## Screening crystals that contain silicon for a given minimum direct gap

This section asks which of 15 crystals that contain silicon reaches a minimum direct gap of 1.17 eV, to within 0.20 eV. Candidates are calculated one by one with r2SCAN in GPAW. The table below lists the volume per atom for each candidate. The values come from earlier calculations.

| candidate | structure | volume per atom (Å³) |
|---|---|---|
| Si7Sn | I-42m | 21.72 |
| LiInSi | half-Heusler | 20.17 |
| Si3Sn | Fmm2 | 24.73 |
| Si3Ge5 | Pm | 21.79 |
| Si7Sn | P-4m2 | 21.78 |
| Rb2SiF6 | Fm-3m | 16.60 |
| SiGe2Sn | Cm | 24.81 |
| HfPdSi | half-Heusler | 18.41 |
| YScSi2O7 | C2 | 12.21 |
| SiGe4Sn | I-4m2 | 24.19 |
| SiSe2 | P6_222 | 31.75 |
| Zn2Si2As3P | C2 | 20.78 |
| HfSiC2 | R3m | 13.18 |
| ZrSiO4 | F-43m | 23.31 |
| SiGeO4 | P-42_1m | 8.59 |

For crystals that contain silicon, earlier results link volume per atom and minimum direct gap. Those with a larger volume per atom mostly have a smaller minimum direct gap. This relation guides the choice. The search starts with SiGe4Sn, which gives 0.20 eV. Being below the target, this calls for a candidate with a smaller volume per atom. Si3Ge5, at 21.79 Å³, gives 0.64 eV. Line through the last two results: volume per atom ≈ 18.90 Å³. Nearest candidate left is HfPdSi at 18.41 Å³. It gives 1.75 eV. A straight line through the last two results puts the target at a volume per atom of about 20.18 Å³. Of the crystals left, LiInSi comes nearest (20.17 Å³) and gives 0.98 eV. With this result, the target of 1.17 eV is met within the tolerance. The crystal sought has thus been found.